Using r2SCAN in VASP, we search for the strain along [100] under uniaxial stress at which VW3MoC4N (Cm) has a volume per atom of 10.221 Å³, to within 0.007 Å³. Calculations are available only at 0, +0.75, +1.5 and +2.25 %.

A first run at +0.75 % returns 10.170 Å³. It is known that stretching a crystal usually gives it more volume. As the result was too low, the search moved to +1.5 % and obtained 10.217 Å³. This value falls within the tolerance, and no further runs are needed.